## A target elastic constant C44 among crystals of space group R-3m

Among 10 crystals of space group R-3m, one with an elastic constant C44 of 53.5 GPa is sought, within 3.0 GPa. The candidates are calculated one by one with PET-OMat-S in UPET. Earlier calculations give the volume per atom for every candidate. They are listed here.

| candidate | volume per atom (Å³) |
|---|---|
| TiNbAl2Ni4 | 13.1 |
| Hf2SiC | 15.7 |
| Al4Pb | 20.7 |
| AlNi | 12.6 |
| Ni3Au | 12.9 |
| Hf3RuN4 | 11.1 |
| LaMg2Pt9 | 18.2 |
| LaCo2Si | 17.4 |
| TiAlC2 | 10.0 |
| YInP2 | 22.1 |

The choice of candidate relies on earlier results for crystals of space group R-3m. In those results, the elastic constant C44 is mostly lower where the volume per atom is larger.

1. The first candidate is TiAlC2. Its elastic constant C44 comes out as 78.1 GPa.
2. The last result is too high. A larger volume per atom should help, so Ni3Au (12.9 Å³) is calculated. It gives 55.5 GPa.

The search is complete after two runs. This crystal meets the target.